Which pressure gives CaO (rock salt) a volume per atom of 12.98 Å³, within 0.06 Å³? Runs with PBEsol in the unnamed code settle this. Only -2, -1, 0, 0.3, 0.7, 1.5, 3, 5, 7.5 and 10 GPa may be used as settings for the runs.

Run 1 at -2 GPa: 13.79 Å³. The current result is too high. Given that pressure lowers the volume per atom, -1 GPa is the sensible next choice, and it yields 13.66 Å³. A straight line through the last two runs reaches the target at about 4.23 GPa. The nearest available setting is 5 GPa, which gives 13.01 Å³. This falls within the tolerance, which ends the search.